# Adjusting the biaxial strain in the (001) plane to reach a target band gap in ZnH8Br2N4 (C2/m)

In this example, the biaxial strain in the (001) plane is sought at which the band gap of ZnH8Br2N4 (C2/m) reaches 4.28 eV, within 0.01 eV. The question is answered by calculations with PBEsol in GPAW 26.7.0. The choice of settings is limited, since a run can be set up only at -1, 0, +1 and +2 %.

To begin with, a calculation is made at 0 %. It gives 4.25 eV. The result is too low, but with only one run it is not known which way the setting should be changed. A second run is therefore made at +2 %, and 4.18 eV is obtained.

A linear estimate from the last two runs puts the target at about −0.9 %. Since the nearest setting that can be used is −1 %, the next run is made there. It gives 4.28 eV. The target is therefore met within the tolerance, and the search ends here after three runs.